This part concerns Ta2NbC3 (P-6m2). Using r2SCAN calculations in GPAW, I search for the strain along [0001] under uniaxial stress at which its density is 10.517 g/cm³, give or take 0.009 g/cm³. For this question I am limited to the settings -3, -2, -1 and 0 %, and I cannot place runs between them.

My first calculation was at -3 %. The result is 10.588 g/cm³.

The value so far was too high. Since stretching a crystal usually lowers its density, I moved to -1 %, on the side this points to, and obtained 10.459 g/cm³.

From a straight line through the two most recent points, the target should be near -1.9 %. Running at -2 %, the closest available setting, gives 10.521 g/cm³.

This meets the target within the tolerance, so I concluded the search after three runs.